# Finding the biaxial strain in the (10-10) plane that gives Cu3Au3Sn2 (P-6m2) a chosen mean nearest-neighbour distance

The question is which biaxial strain in the (10-10) plane brings the mean nearest-neighbour distance of Cu3Au3Sn2 (P-6m2) to 2.781 Å, within 0.001 Å. Runs with MACE-MPA-0 in MACE 0.3.16 are used to find it. Runs could be carried out at -0.8, 0, +0.8 and +1.6 % and at no other setting.

At 0 %, the result is 2.778 Å. The last result was too low. The correction follows from the fact that stretching a crystal usually moves its atoms apart. The next run was made at +1.6 %. This gave 2.784 Å. The last two runs suggest, by a linear estimate, a setting of about +0.80 %. The closest available one is +0.8 %. It gives 2.781 Å. This value is within the tolerance. The search ends after three runs.